Search over biaxial strain in the (0001) plane for a target strain normal to the plane in ZrTa3Nb4N8 (P3m1)

The aim is to find the biaxial strain in the (0001) plane for which ZrTa3Nb4N8 (P3m1) has a strain normal to the plane of 0.147 %, with a tolerance of 0.030 %. Each run is a calculation with PET-MAD-S 1.6 in UPET 0.3.1. Results can be looked up for the settings -1, -0.5, +0.5 and +1 %, but not for any intermediate setting.

The search begins with a run at +0.5 %. The result is −0.143 %.
Given that the value is too low and that a crystal that is stretched in a plane usually gets thinner across it, the appropriate next setting is −1 %. It yields 0.311 %.
Drawing a straight line through the last two results, we expect the target at about −0.46 %. The run at −0.5 %, the nearest setting we can use, gives 0.151 %.
This is within the tolerance, so the search stops here.